Among 14 films that contain tungsten, the search looks for a density of states near the Fermi level of 1.043 states/eV per atom, allowing 0.020 states/eV per atom. Each candidate is calculated separately with PBEsol in Quantum ESPRESSO.

Each candidate has a mean nearest-neighbour distance from earlier calculations. These are listed below.

| candidate | crystal structure | film | mean nearest-neighbour distance (Å) |
|---|---|---|---|
| AuW(110) | CsCl type | 18.1 Å | 2.74 |
| W2Mo5(0001) | R-3m | 19.0 Å | 2.64 |
| Nb2RuWN3(100) | Imm2 | 6.3 Å | 2.06 |
| WP(100) | Pnma | 5.7 Å | 2.42 |
| HfWN2(11-20) | P-6m2 | 5.8 Å | 2.08 |
| Ta2W(010) | Fmmm | 11.5 Å | 2.74 |
| WMoN(11-20) | R3m | 4.3 Å | 1.98 |
| W2C(001) | Pbcn | 10.4 Å | 2.08 |
| TaNbW2Mo2(010) | Amm2 | 9.0 Å | 2.70 |
| Ta3W2B5(001) | – | 8 Å, W at the surface | 2.05 |
| CoWP(010) | Pnma | 5.6 Å | 2.26 |
| TaWMo(010) | Fmm2 | 6.8 Å | 2.71 |
| TiRh2W(110) | P4/mmm | 7.9 Å | 2.56 |
| WN(10-10) | NiAs type | 4.9 Å | 2.10 |

Among films that contain tungsten, a larger mean nearest-neighbour distance has mostly gone with a higher density of states near the Fermi level in earlier results. The search uses this as a guide. The calculation for CoWP(010) comes first and yields 0.940 states/eV per atom. Below target, so the next candidate is WP(100), with a larger mean nearest-neighbour distance of 2.42 Å. It gives 0.534 states/eV per atom. Contrary to the rule of thumb, WP(100) lies further from the target. Factors other than the mean nearest-neighbour distance play a part. The search goes on. Since the value is below the target, the search moves to a larger mean nearest-neighbour distance. AuW(110), at 2.74 Å, yields 1.036 states/eV per atom. The crystal meets the criterion, so no further candidate is needed. Total: three runs.